### Which of the crystals that contain titanium meets a target Young's modulus?

Using UPET 0.3.1 at the PET-OMat-S level, we calculate the Young's modulus of 10 crystals that contain titanium one at a time until a value of 153.39 GPa, within 10.00 GPa, is found.

The table below gives the formation energy of each candidate, taken from previous calculations.

| candidate | formation energy (eV/atom) |
|---|---|
| Ti2Al2Cu3Ag (Pm) | -0.15 |
| Ti2BC (P2_1/m) | -0.77 |
| HfTiMoN3 (P3m1) | -1.25 |
| TiNb2MoN4 (P2/m) | -0.96 |
| TiNbCo2 (P4/mmm) | -0.26 |
| Ti3CrMoN5 (I4mm) | -1.20 |
| TiNb3N4 (Imm2) | -1.25 |
| Ti2Ni2SiGe (R3m) | -0.71 |
| TiNb4CN4 (R3m) | -1.02 |
| ZrTiGe2 (Pmma) | -0.53 |

In the case of crystals that contain titanium, earlier work shows that a higher formation energy is largely associated with a lower Young's modulus, and the search is steered accordingly.

1. We begin with TiNb4CN4, for which the Young's modulus is 304.59 GPa.
2. The result is above the target, so ZrTiGe2, with a higher formation energy of -0.53 eV/atom, is calculated next and gives 106.35 GPa.
3. From a linear estimate through the last two points, the target should lie at a formation energy of approximately -0.65 eV/atom. We therefore calculate Ti2Ni2SiGe (-0.71 eV/atom), the nearest remaining candidate, obtaining 217.49 GPa.

The search concludes without identifying a suitable crystal. The data gathered so far, together with the search criterion, place the required formation energy in the range -0.71 eV/atom to -0.53 eV/atom, yet no candidate still awaiting calculation lies in this range. The nearest value, 106.35 GPa, belongs to ZrTiGe2.